The aim is a degree of spin polarisation near the Fermi level of 24.4 %, within 3.0 %, among 8 crystals with the rock-salt structure. Each candidate gets its own LDA calculation in FLEUR. No relaxation was part of these runs. The structures had already been relaxed with PBEsol.

Candidates and their known mean atomic mass:

| candidate | mean atomic mass (u) |
|---|---|
| HoSb | 143 |
| SmO | 83 |
| CrN | 33 |
| PrN | 77 |
| PrAs | 108 |
| CoO | 37 |
| SmS | 91 |
| MnS | 43 |

Earlier results for crystals with the rock-salt structure show that those with a higher mean atomic mass mostly have a higher degree of spin polarisation near the Fermi level. This guides the choice among the candidates.

The search starts with PrN, whose degree of spin polarisation near the Fermi level comes out at 92.0 %. Too high. Next is CrN, which has a lower mean atomic mass (33 u), giving 22.7 %. This is the crystal we were looking for, so the search stops here.